# Tuning the mean nearest-neighbour distance of Y2Sc3N5 (C2/m) by shear strain between [001] and [010]

The shear strain between [001] and [010] at which Y2Sc3N5 (C2/m) has a mean nearest-neighbour distance of 2.258 Å (tolerance 0.001 Å) is determined from a series of PET-OMat-S calculations with UPET 0.3.1. Calculations are available only at 0, +1.2, +2.4 and +3.6 %.

The first run, at 0 %, gives 2.264 Å. Run 1 was placed at a boundary setting and returned a value above the target. All remaining candidates lie on one side of it. The next run, at +2.4 %, returned 2.257 Å. This satisfies the tolerance for the target value 2.258 Å, and the search ends after two runs.